The task is to determine at which biaxial strain in the (10-10) plane the mean nearest-neighbour distance of Li2MgPb (P6_3/mmc) comes to 2.883 Å within 0.004 Å. Each run is an r2SCAN calculation in VASP. We are restricted to the settings -2.4, -1.2, 0, +1.2 and +2.4 %, and no other runs can be performed.

The first run, at 0 %, gives 2.865 Å. So far the value is too low. Since stretching a crystal usually moves its atoms apart, the next setting should lie on the side that corrects this, and we therefore try +2.4 %, which gives 2.898 Å. From a linear estimate through the last two runs, the target should lie near +1.3 %. The closest setting on offer is +1.2 %, which gives 2.881 Å. That is close enough to 2.883 Å to meet the tolerance, and the search is therefore finished.